## A search among crystals of space group Immm that contain silicon for a prescribed bulk modulus

The task is to identify which of 11 crystals of space group Immm that contain silicon has a bulk modulus of 107.12 GPa, within 8.00 GPa. The bulk modulus is calculated with PBEsol in VASP, one candidate at a time.

The table below lists the formation energy of the candidates, taken from earlier calculations.

```
candidate  formation energy (eV/atom)
Sc2AlSi2                        −0.75
SiGe2SnO8                       −1.97
TiSi2SnO8                       −2.53
Hf3SiO8                         −3.33
Mg6SiGe2                        −0.24
Ca3Al2Si2                       −0.44
HfSiSn2O8                       −2.40
SiGeSn2O8                       −1.95
NbWSi2                          −0.13
Hf2AlSi2                        −0.70
Si3SnO8                         −2.44
```

For crystals of space group Immm that contain silicon, earlier results indicate that the bulk modulus is mostly lower where the formation energy is higher. This trend is used to choose the next candidate.

The first calculation, for SiGe2SnO8, gives 223.07 GPa.

As the result exceeds the target, the next candidate should have a higher formation energy. Mg6SiGe2, at −0.24 eV/atom, is chosen and yields 54.54 GPa.

Drawing a straight line through the two most recent results, one expects the target at a formation energy of roughly −0.78 eV/atom. Among those left, Sc2AlSi2 (−0.75 eV/atom) is nearest, and its result is 106.58 GPa.

It is thus the crystal that was sought, and the search ends here.